I wanted the pressure at which RbC8 (Fddd) has a mean nearest-neighbour distance of 1.590 Å, to within 0.003 Å. To find it, I ran PBE in VASP. I have 0, 4, 8 and 16 GPa to choose from when setting up runs, and nothing in between.

Starting at 0 GPa, I get 1.632 Å. The result so far is too high. Since pressure usually brings the atoms closer together, I moved to 8 GPa, which gives 1.589 Å. 8 GPa gives 1.589 Å, close enough to 1.590 Å. Done after two runs.